This brief searches 12 crystals of space group Pmn2_1 for one whose formation energy is -1.521 eV/atom, to within 0.090 eV/atom. Each candidate is calculated in turn with PBEsol, using VASP. For each candidate, the volume per atom is already available from earlier calculations.

```
candidate,volume per atom (Å³)
AlGaO3,14.21
GaIn2Sb2As,30.37
LaTi2AlO6,11.01
NiIrGe,13.03
CoSbS,16.44
InBAsP,18.67
MgCuO2,11.52
NiPdGe,13.23
Li3BiO4,11.91
Ni4SiGe3,12.79
K3AuSi3Ge,28.80
PdIrSiGe,14.92
```

Earlier results indicate that, for crystals of space group Pmn2_1, the formation energy is mostly higher where the volume per atom is larger. The choice of candidates follows this pattern.

The first candidate is Ni4SiGe3, and its formation energy comes out as -0.421 eV/atom. To bring the value down, the search moves to a smaller volume per atom. With 11.01 Å³, LaTi2AlO6 is chosen, and it gives -3.008 eV/atom. A linear estimate from the last two results places the target near a volume per atom of 12.03 Å³. The closest remaining candidate is Li3BiO4 (11.91 Å³), which yields -1.580 eV/atom. The result is close enough to -1.521 eV/atom, so this crystal is the one the search was looking for.